Finding a crystal with a given electron affinity among films with (11-20) faces

Among 11 films with (11-20) faces, we looked for one with an electron affinity of 3.742 eV, allowing 0.080 eV, and evaluated the candidates one by one with RPBE in GPAW 26.7.0. Each structure was first relaxed with PBE, and these calculations started from the result. Earlier calculations provide the band gap for the candidates, as summarised in the table.

```
candidate,crystal structure,film,band gap (eV)
GaAlN2(11-20),P3m1,9.5 Å,2.3
InCuSeS(11-20),R3m,4.0 Å,1.5
Si2GeC(11-20),P3m1,7.0 Å,0.3
TiSiC2(11-20),P3m1,4.9 Å,0.4
Cd2AsCl(11-20),P3m1,4.5 Å,1.9
Zn2SeS(11-20),P3m1,7.9 Å,2.4
ZnBeSe2(11-20),P3m1,7.7 Å,2.8
InAlN2(11-20),–,"7 Å, Al at the surface",1.1
Al2PN(11-20),R3m,6.9 Å,1.4
LaLuO3(11-20),–,"8 Å, La at the surface",2.6
ScInN2(11-20),–,"7 Å, Sc at the surface",1.3
```

In earlier results for films with (11-20) faces, the electron affinity was mostly smaller where the band gap was larger. The search uses this as a guide.

Starting with ZnBeSe2(11-20), we obtain 3.019 eV. This is too low, so we turned to a crystal with a smaller band gap: Cd2AsCl(11-20), whose band gap is 1.9 eV, gives 3.410 eV. Joining the last two results by a straight line suggests a band gap of roughly 1.1 eV. The closest remaining candidate is InAlN2(11-20), at 1.1 eV, which yields 4.242 eV. A straight line through the last two results puts the target at a band gap of about 1.6 eV. Of the remaining candidates, InCuSeS(11-20) (1.5 eV) comes nearest, and it gives 3.608 eV. A linear estimate from the last two results points to a band gap of about 1.4 eV. Among those left, Al2PN(11-20) (1.4 eV) is closest, with a result of 3.790 eV. That is close enough to the target, 3.742 eV, and the search ends with this crystal after five runs.